The question is at which pressure the density of ZrAl4C4 (P-3m1) reaches 3.966 g/cm³, within 0.010 g/cm³. I answered it with MACE-MPA-0 calculations in MACE. For reference, the setup only allows runs at 0, 4, 8, 12 and 16 GPa.

At 4 GPa, the first calculation comes out at 3.892 g/cm³. The current value is too low, and pressure raises the density. That makes 12 GPa the sensible next step. It gave 4.032 g/cm³.

Going by a straight line through the previous two points, the target should be near 8.2 GPa. At 8 GPa, the nearest setting on offer, the result is 3.965 g/cm³. That's within the tolerance, so the search is done.